Finding the biaxial strain in the (0001) plane that gives Ti3Pd3Si2Ge (P-62m) a chosen mean nearest-neighbour distance

Using r2SCAN in VASP 6.6.1, we look for the biaxial strain in the (0001) plane that brings the mean nearest-neighbour distance of Ti3Pd3Si2Ge (P-62m) to 2.479 Å, within 0.003 Å. Keep in mind that the settings are fixed in advance. Only -3.6, -2.4, -1.2 and 0 % can be used.

We start at 0 %. This gives 2.516 Å. At this point the value is too high. It is known that stretching a crystal usually moves its atoms apart, so the search moves to -1.2 %. The result there is 2.498 Å.

A straight line through the last two runs reaches the target at about -2.5 %. The nearest available setting is -2.4 %, which gives 2.479 Å. That is close enough to 2.479 Å, and no further runs are needed.